Among 12 crystals that contain hafnium, one was sought whose elastic constant C12 came to 53 GPa, to within 4 GPa. The candidates were calculated one by one with PET-OMat-S, using UPET.

Earlier calculations had already given the formation energy for every candidate. These values are collected below.

```
candidate	structure	formation energy (eV/atom)
Hf4NbCrN6	P-3m1	-1.448
Hf2Si2PI	P4mm	-0.592
HfTi4C2N3	R3m	-1.432
Hf6Ga2Re	P-62m	-0.297
HfIr2	cubic Laves	-0.667
ZrHf3Nb2N6	P3m1	-1.527
Zr2HfCN2	P-3m1	-1.567
Zr3HfNb2N6	P3m1	-1.523
CaHfCu10	P6/mmm	-0.058
ZrHfInC	P-6m2	-0.744
HfNb2CN2	P-3m1	-1.135
HfTiSbP	P6_3mc	-0.938
```

For crystals that contain hafnium, earlier work had found that the elastic constant C12 tended to be lower when the formation energy was higher. This served as a guide in choosing candidates.

Starting with Zr3HfNb2N6, the calculation gave 159 GPa. The result exceeded the target, and a candidate with a higher formation energy was chosen, Hf2Si2PI at -0.592 eV/atom. This gave 51 GPa. This result met the target of 53 GPa within the tolerance, so the crystal sought had been identified after two runs.